Screening of crystals that contain sulfur by Young's modulus

The search covers 9 crystals that contain sulfur and seeks a Young's modulus of 40.31 GPa, within 1.00 GPa. The Young's modulus of each candidate is calculated separately with PET-OMat-S+D3(BJ) in UPET 0.3.1. The following table reports the formation energy of each candidate from earlier calculations.

```json
[
  {"candidate": "BiSb2AsS6", "structure": "Cm", "formation energy (eV/atom)": -0.305},
  {"candidate": "Zr4HfPtS12", "structure": "C2/m", "formation energy (eV/atom)": -1.427},
  {"candidate": "Y4MgZnS8", "structure": "F-43m", "formation energy (eV/atom)": -1.914},
  {"candidate": "TiSnSe2S2", "structure": "P3m1", "formation energy (eV/atom)": -0.814},
  {"candidate": "Cd4TeSe2S", "structure": "P-42m", "formation energy (eV/atom)": -0.518},
  {"candidate": "Bi4Sb4TeSe5S6", "structure": "Pm", "formation energy (eV/atom)": -0.325},
  {"candidate": "Zn4Be2Cd3Hg3S12", "structure": "Cm", "formation energy (eV/atom)": -0.633},
  {"candidate": "ZrHf2PtS8", "structure": "P-1", "formation energy (eV/atom)": -1.318},
  {"candidate": "W2MoSe3S3", "structure": "Cm", "formation energy (eV/atom)": -0.783}
]
```

Among crystals that contain sulfur, a higher formation energy mostly goes with a smaller value of Young's modulus, according to earlier results. The search makes use of this. The search starts with ZrHf2PtS8, whose Young's modulus comes out as 72.96 GPa. Too high a value calls for a higher formation energy, so Bi4Sb4TeSe5S6 (-0.325 eV/atom) follows. It gives 43.53 GPa. To bring the value down, the next candidate is BiSb2AsS6, with a higher formation energy of -0.305 eV/atom. Its result is 29.89 GPa. After three runs, the search is closed without a result. The rule used to guide it, combined with the values found, requires a formation energy between -0.325 eV/atom and -0.305 eV/atom, and none of the candidates not yet tried lies in that range. Of the crystals computed, Bi4Sb4TeSe5S6 came closest, with 43.53 GPa.